# Which pressure gives the target minimum direct gap in GaIn3Se2S2 (P3m1)

The question is what pressure brings the minimum direct gap of GaIn3Se2S2 (P3m1) to 1.27 eV, give or take 0.02 eV. It is settled by r2SCAN+rVV10 calculations in VASP. Before these calculations, each structure was relaxed using PBE+D3(BJ). The choice is restricted to 0, 1.5, 3 and 6 GPa.

At 0 GPa, the first calculation gives 0.96 eV. 3 GPa comes next and gives 1.08 eV. The opening run, made at the end of the range, came out too low, which left only one direction to search.

A straight line through the last two runs reaches the target at about 7.7 GPa. The nearest available setting, 6 GPa, gives 1.27 eV. This is close enough, and the search ends.